**Finding the biaxial strain in the (0001) plane at which ZrTiW3C5 (R3m) reaches the wanted in-plane stress**

Using PBEsol in VASP 6.6.1, I looked for the biaxial strain in the (0001) plane that brings the in-plane stress of ZrTiW3C5 (R3m) to −5.960 GPa, to within 1.000 GPa. Keep in mind that we can run it at -2.4, -1.2, +1.2 and +2.4 %, and at no other setting.

The first run, at −2.4 %, gave −11.619 GPa. Up to now the value is too low. It is known that more stretching needs more tensile stress. Following that, the search moves on to −1.2 %, where the result is −5.720 GPa.

That meets the target within the tolerance, so there was no need to go further. In all, the search used two runs. Interpolating between the runs, exactly −5.960 GPa would be reached at about −1.25 %.